Which of 11 crystals that contain tantalum has a formation energy of -0.3724 eV/atom, within 0.0500 eV/atom? To find out, I calculated the formation energy for one candidate at a time. I used PBEsol in VASP 6.6.1. For each candidate, the volume per atom is already known from earlier work. The table shows these values.

```
candidate           volume per atom (Å³)
TaWN (P4/nmm)                       12.3
Hf4TaNb2VN8 (Fmm2)                  10.6
TaNbVN3 (P-6)                       10.5
TaSeN (C2/m)                        19.4
Ti2TaSiC2 (P3m1)                    12.1
Ta3BeGa (Cmmm)                      15.0
Ta3V (Fm-3m)                        16.6
TaNbAs2 (P3m1)                      18.1
Ta3Nb3AsP5 (Cm)                     15.8
TaNb2C3 (P-3m1)                     11.0
Ta5MoC3N3 (Imm2)                    11.5
```

The choice of candidate follows earlier results. For crystals that contain tantalum, the volume per atom and the formation energy mostly rise together.

The first crystal to be calculated is Ti2TaSiC2. It gives -0.8553 eV/atom. The result falls short of the target. The next crystal needs a larger volume per atom. Ta3BeGa fits this with 15.0 Å³. Its result is -0.2591 eV/atom. The value lies above the target. A crystal with a smaller volume per atom is therefore next. This is TaWN, at 12.3 Å³. The result is -0.8529 eV/atom. After three runs, no matching crystal was found. The search rule and the earlier results set the expected volume per atom between 12.3 Å³ and 15.0 Å³. However, no untried candidate has a volume per atom in this interval. The nearest result belongs to Ta3BeGa, with a value of -0.2591 eV/atom.